This page records a search for the biaxial strain in the (001) plane that gives Nb (bcc) a basal-plane Drude plasma energy of 9.42 eV, within 0.04 eV. All runs were made with PBE in FLEUR MaX-R8.1. The calculations were done on structures that had previously been relaxed with r2SCAN. Runs can be performed at the following settings only: -3, -1.5, +1.5 and +3 %.

The first run is made at +3 %, and 8.56 eV is obtained. Too low a value was returned by the first run, made at an extreme setting. This left settings on a single side, of which +1.5 % was taken next. It gave 8.90 eV. A straight line through the last two runs reaches the target at about −0.8 %. The nearest available setting, −1.5 %, gives 9.33 eV. The search is continued in the same direction, to −3 %. This gives 9.42 eV. This result is accepted, as it falls within the tolerance of the target. The search required four runs.